The question for MnFeCoNi (Pmm2) is at which strain along [100] under uniaxial stress its mean nearest-neighbour distance reaches 2.445 Å, within 0.001 Å. We answer it with PBEsol calculations in VASP. Runs exist for -0.8, 0, +0.8 and +1.6 % and for no other settings, so the question has to be answered on this grid.

The first run, at −0.8 %, gives 2.438 Å. As stretching a crystal usually moves its atoms apart, and the present value is too low, the search moves towards 0 %. With this setting we obtain 2.442 Å. A straight line through the last two runs reaches the target at about +0.60 %. The nearest setting available is +0.8 %, which gives 2.445 Å. This result is close enough to the target of 2.445 Å, and the search stops after three runs.